The task here is to find the strain along [0001] under uniaxial stress at which ScAlGaInO6 (R3) has a band gap of 2.921 eV, allowing 0.001 eV either way. The calculations use PBE in VASP. For this question, I am limited to -3, -1.5, 0, +1.5 and +3 %.

I begin at 0 %, which gives 2.898 eV. The value so far is too low, but I do not yet know which way to go. A second run at −1.5 % gives 2.918 eV. The change was in the right direction, though not large enough. A run further on, at −3 %, yields 2.921 eV. The result is close enough to the target, so I end the search after three runs.

The table below lists all the runs I have just described, in the order in which I made them.

| strain (%) | band gap (eV) |
|---|---|
| 0 | 2.898 |
| −1.5 | 2.918 |
| −3 | 2.921 |